The question here is which pressure brings the density of YTaO4 (P2/c) to 7.545 g/cm³ within 0.020 g/cm³. It is answered with SevenNet-l3i5 calculations in SevenNet 0.13.0. The choice is limited to 0, 2.5, 5 and 7.5 GPa, because runs were possible only at these settings.

At 0 GPa, the first calculation gives 7.277 g/cm³.
Up to this point the value was too low. It is known that pressure raises the density, so the search moved to 5 GPa and obtained 7.556 g/cm³.
This meets the target within the tolerance, which ended the search.
By interpolation between the runs, exactly 7.545 g/cm³ corresponds to about 4.80 GPa.